Screening bismuth-doped crystals by substitution energy

The aim is to find, among 13 bismuth-doped crystals, one with a substitution energy of 4.255 eV, within 0.100 eV. Candidates are calculated one by one with MACE-MPA-0 in MACE.

The table lists the change in volume per atom for each candidate, taken from earlier calculations.

| candidate | crystal structure | defect | change in volume (%) |
|---|---|---|---|
| VCo2Sn | Heusler | Bi-doped, cell of 32 atoms | 1.471 |
| SiGeO4 | P2_12_12 | Bi-doped, cell of 24 atoms | 7.000 |
| Cu2Sb | P4/nmm | Bi-doped, cell of 24 atoms | 1.107 |
| La2Sb | I4/mmm | Bi-doped, cell of 30 atoms | 0.497 |
| PbTiO3 | P4mm | Bi-doped, cell of 30 atoms | 0.374 |
| SiGe3 | P-4m2 | Bi-doped, cell of 32 atoms | 2.452 |
| AlB2Sb2As | P3m1 | Bi-doped, cell of 24 atoms | 0.630 |
| HfSn3S8 | R-3m | Bi-doped, cell of 24 atoms | 3.026 |
| CdZnS2 | P-4m2 | Bi-doped, −1.5% biaxial strain in the (001) plane, cell of 32 atoms | 1.331 |
| Mn2As | P4/nmm | Bi-doped, cell of 24 atoms | 3.789 |
| SrSiO3 | cubic perovskite | Bi-doped, cell of 40 atoms | 17.386 |
| Si5Sn | P3m1 | Bi-doped, cell of 24 atoms | 0.231 |
| Cd5Hg2Te6Se | Imm2 | Bi-doped, cell of 28 atoms | 0.232 |

For bismuth-doped crystals, earlier results show change in volume per atom and substitution energy mostly rising together. A larger change in volume per atom therefore points to a higher substitution energy.

Candidate one is Bi-doped CdZnS2, at 1.905 eV.

A larger change in volume per atom should raise the result, so Bi-doped SiGeO4 (7.000 %) follows and gives 4.217 eV.

This crystal is the one sought, and the search ends.